We now use GPAW and PBEsol to find out at what pressure the volume per atom of MoSi2 (I4/mmm) comes to 13.189 Å³, allowing a tolerance of 0.020 Å³. Each calculation has to use one of the settings listed here: 0, 1.5, 3, 4.5 and 6 GPa.

We begin at 3 GPa, which gives 13.135 Å³.

So far the value is too low. Since pressure lowers the volume per atom, the next setting to try is 1.5 GPa, which gives 13.222 Å³.

No setting meets the tolerance. The target of 13.189 Å³ falls between the results for 1.5 GPa and 3 GPa, which are next to each other in the list of settings. Of these, 1.5 GPa comes closest, giving 13.222 Å³. Drawing a straight line between the two results suggests the target would be reached at roughly 2.1 GPa.